## Picking a crystal by transverse speed of sound among crystals that contain arsenic

The goal is a transverse speed of sound of 3.01 km/s, within 0.07 km/s. There are 13 crystals that contain arsenic to choose from, and each is calculated with SevenNet-l3i5+D3(BJ) in SevenNet only when needed.

For every candidate, the mean atomic mass is already available:

| candidate | structure | mean atomic mass (u) |
|---|---|---|
| Ca8Bi3AsO2 | Amm2 | 75 |
| Ga4SbAs2P | Amm2 | 73 |
| BAs | zinc blende | 43 |
| GaIn5Sb5As | Cm | 111 |
| Al4As3P | P3m1 | 45 |
| CaMg2As2 | P-3m1 | 48 |
| As2O3 | Fd-3m | 40 |
| GaAs | zinc blende | 72 |
| AlIn4As4P | Cm | 82 |
| AuAsP2S7 | C2 | 51 |
| Al2GaInSbAs3 | Cm | 73 |
| Al4GaAsP4 | I-4 | 38 |
| Al2In3As3P2 | R3m | 69 |

Earlier results for crystals that contain arsenic show that those with a higher mean atomic mass mostly have a lower transverse speed of sound, and this guides the choice.

1. The search begins with Al4GaAsP4, whose transverse speed of sound is 3.61 km/s.
2. With the value above the target, AuAsP2S7 is chosen for its higher mean atomic mass of 51 u. It yields 1.69 km/s.
3. The last two results, joined by a straight line, point to a mean atomic mass of about 42 u. Of those left, BAs with 43 u is nearest. It yields 3.34 km/s.
4. A straight line through the last two results puts the target at a mean atomic mass of about 45 u. Among the candidates left, Al4As3P comes nearest (45 u), and it gives 3.06 km/s.

The search among the candidates therefore ends with this crystal, whose result lies within the tolerance.